For TaWSe2S2 (P3m1) we set out to find the biaxial strain in the (0001) plane at which its volume per atom reaches 19.632 Å³, within 0.050 Å³, by calculation with r2SCAN+rVV10 in the unnamed plane-wave code. Only the settings -1.5, -0.75, 0, +0.75 and +1.5 % were available for runs, and no values between them have been computed.

The search opened with a run at +0.75 %, which gave 20.366 Å³.

The value obtained so far was too high, and since stretching a crystal usually gives it more volume, the search moved to 0 %, which gave 20.120 Å³.

Following a straight line through the previous two results, we expected to meet the target at about -1.49 %. The closest available setting, -1.5 %, gave 19.625 Å³.

Since this is within the tolerance, the search was complete.